**A search over the biaxial strain in the (010) plane for the volume per atom of Sc3Zn2InO8 (Cm)**

The target is a volume per atom of 12.91 Å³ for Sc3Zn2InO8 (Cm), with a tolerance of 0.01 Å³, and the setting to be varied is the biaxial strain in the (010) plane. The calculations are done with PBE in VASP. Runs can be carried out only at 0, +0.5, +1 and +1.5 %, so the answer has to be found among these settings.

The first calculation, at 0 %, gives 12.87 Å³.

So far the value is too low. Since stretching a crystal usually gives it more volume, the next setting should lie on the side that corrects this, and +1 % was chosen. It gave 13.00 Å³.

The last two runs define a straight line that crosses the target at about +0.31 %. Of the available settings, +0.5 % is closest, and it yields 12.93 Å³.

Since the target of 12.91 Å³ falls between the results for 0 % and +0.5 %, and these are neighbouring settings, no setting in between is available to try. Neither result is within the tolerance, so the search stops here. The better of the two is +0.5 %, with 12.93 Å³, and interpolating linearly gives about +0.33 % as the point where the target would be met.